## A crystal with the target density among crystals of space group P3m1

The aim of this search is a density of 8.61 g/cm³ within 0.40 g/cm³ among 10 crystals of space group P3m1. The density of each candidate was calculated individually with MACE-MPA-0 in MACE.

The following table lists the mean atomic mass of each candidate, which was known before the search.

| candidate | mean atomic mass (u) |
|---|---|
| Ta3Re7 | 184.63 |
| CoNiPt | 104.24 |
| CuIr | 127.88 |
| CoRh7Ru6 | 98.98 |
| Zr3HfNb2N6 | 60.17 |
| Ga2InN3 | 49.38 |
| Al3Pt4Ir | 131.69 |
| GaIn2BN4 | 45.78 |
| Al2InN3 | 35.13 |
| Zn5CdS6 | 52.64 |

To choose among the candidates, I relied on earlier results for crystals of space group P3m1: in these, the density is mostly higher where the mean atomic mass is higher.

1. For the first candidate, Ta3Re7, the calculation gives 19.02 g/cm³.
2. To bring the result down, I turned to CoRh7Ru6, which has a lower mean atomic mass of 98.98 u. Its result is 11.93 g/cm³.
3. A linear estimate from the last two points gives a mean atomic mass of about 58.87 u, so I chose Zr3HfNb2N6, whose mean atomic mass of 60.17 u is the nearest among the remaining candidates. This gives 8.53 g/cm³.

That is within the tolerance of the target, and I stopped the search at this crystal.